The question is which biaxial strain in the (0001) plane brings the volume per atom of CdNiSe2 (R3m) to 24.50 Å³, within 0.03 Å³. Calculations with PBE in VASP 6.6.1 answer it. The set of possible settings is limited to -0.8, 0, +0.8 and +1.6 %.

The search starts at 0 %. The result is 24.05 Å³.

The value so far is too low. It is known that stretching a crystal usually gives it more volume. This points to +0.8 %. The run there gave 24.28 Å³.

Fitting a straight line to the last two points puts the target at about +1.57 %. The run at +1.6 %, the nearest option, gives 24.51 Å³.

This meets the target of 24.50 Å³ within the tolerance. The search stops after three runs.

All runs appear below in the order in which they were made.

| strain (%) | volume per atom (Å³) |
|---|---|
| 0 | 24.05 |
| 0.8 | 24.28 |
| 1.6 | 24.51 |